Calculations with PBEsol in VASP are used to find, among 9 crystals of space group P-62m, a crystal with a maximum zone-centre phonon frequency without LO shift of 343.28 cm⁻¹, within 9.00 cm⁻¹. The candidates are treated one at a time. The bulk modulus of each candidate is known from earlier calculations and is listed in the following table.

```
candidate  bulk modulus (GPa)
Mg2Ge                   56.24
SrSb                    35.26
LiRuP                  155.86
TaPdSi                 222.95
SrAs                    43.65
ScPdSi                 145.32
NaSrSb                  31.34
Pd6Si2Ge               194.39
SrP                     48.79
```

For crystals of space group P-62m, previous results suggest that the bulk modulus and the maximum zone-centre phonon frequency without LO shift tend to rise together: those with a higher bulk modulus mostly have a higher maximum zone-centre phonon frequency without LO shift. This serves as a guide in the present search.

The first candidate is SrP, with a maximum zone-centre phonon frequency without LO shift of 423.39 cm⁻¹. This value is too high, so a crystal with a lower bulk modulus is considered next: NaSrSb, whose bulk modulus is 31.34 GPa. It gives 200.81 cm⁻¹. Linear estimation from the two latest results indicates a bulk modulus of about 42.51 GPa. Of those remaining, SrAs (43.65 GPa) is the nearest, and it gives 228.72 cm⁻¹. The guiding rule, applied to the results gathered so far, confines the bulk modulus of the wanted crystal to the range from 43.65 GPa to 48.79 GPa. No candidate that remains untried lies in that range, and the search accordingly concludes after three runs. Of the crystals examined, SrP came closest, with 423.39 cm⁻¹.